The exercise asked which of 10 crystals that contain selenium had a minimum direct gap of 0.65 eV, within 0.10 eV. The minimum direct gap was calculated with rSCAN in VASP, one candidate at a time.

Before the search, we gathered the volume per atom of each candidate from earlier calculations:

```
candidate    structure  volume per atom (Å³)
MgSe          wurtzite                 26.14
Mg2ScSe3F        P-6m2                 18.33
SnSe2            Fd-3m                 27.22
ZnSe       zinc blende                 22.73
SnPb2Se3        I4/mmm                 28.60
Pb2SeS            R-3m                 27.78
MgSe         rock salt                 20.34
PbSe2             Pbcn                 31.21
ZnCd4Se5         I-4m2                 27.54
ZnSe          wurtzite                 22.75
```

Earlier data on crystals that contain selenium showed a larger volume per atom mostly paired with a smaller minimum direct gap. The next candidate was chosen with this in mind.

1. We began with SnPb2Se3 and obtained 0.15 eV.
2. Since the value was below the target, the search moved to a smaller volume per atom with SnSe2, at 27.22 Å³, which gave 0.78 eV.
3. Drawing a straight line through the last two results, we estimated that the target lay at a volume per atom of about 27.50 Å³. The closest remaining candidate was ZnCd4Se5 (27.54 Å³), which gave 1.07 eV.
4. The rule of thumb failed for ZnCd4Se5, whose result moved away from the target. Since volume per atom evidently did not settle the matter alone, we carried on. Since the last result was too high, a candidate with a larger volume per atom was taken. For Pb2SeS (27.78 Å³), 0.64 eV was obtained.

The result was within the tolerance of the target, which identified this crystal as the one sought.